This search fixes the biaxial strain in the (001) plane for which In2AsP (P-4m2) reaches a volume per atom of 26.654 Å³, give or take 0.020 Å³. Calculations: PBEsol, VASP. We can run the calculations only at -0.5, 0, +0.5 and +1 %.

We start at 0 % and get 26.773 Å³. The current value is too high. Because stretching a crystal usually gives it more volume, the search continues with −0.5 % and gets 26.653 Å³. The value is close enough to 26.654 Å³, so the search closes after two runs. An interpolation between the runs puts an exact 26.654 Å³ near −0.496 %.